## The mean nearest-neighbour distance as a selection criterion for crystals that contain tantalum

Out of 12 crystals that contain tantalum we seek one whose mean nearest-neighbour distance is 2.77 Å to within 0.03 Å, computing the mean nearest-neighbour distance for one candidate at a time with r2SCAN in VASP 6.6.1.

The mean atomic mass of each candidate is already known and is listed below.

| candidate | mean atomic mass (u) |
|---|---|
| TaCdSe2 (P-6m2) | 113 |
| LiTaO3 (C2/m) | 47 |
| NaSrTa2O6 (Cmmm) | 57 |
| TaNb5N6 (P-62m) | 61 |
| TaNbP2 (P-6) | 84 |
| Li2Ta4O11 (R-3c) | 54 |
| TaPt (Pmma) | 188 |
| TaNb6 (I4/mmm) | 105 |
| TaNb2P3 (Immm) | 77 |
| K2TaNbO6 (Pmm2) | 45 |
| Ta2W3CN4 (P-6m2) | 98 |
| Ta5Ge3 (I4/mcm) | 140 |

Among crystals that contain tantalum, a higher mean atomic mass has mostly gone together with a larger mean nearest-neighbour distance in earlier results. The search uses this as a guide. K2TaNbO6 is calculated first, and its mean nearest-neighbour distance is 2.11 Å. The result lies below the target, which points to a higher mean atomic mass. The next candidate is Ta5Ge3, with 140 u, and it gives 2.63 Å. The value is too low. We move to a higher mean atomic mass and take TaPt (188 u), which gives 2.79 Å. The deviation is within the tolerance. The crystal sought has therefore been found after three runs.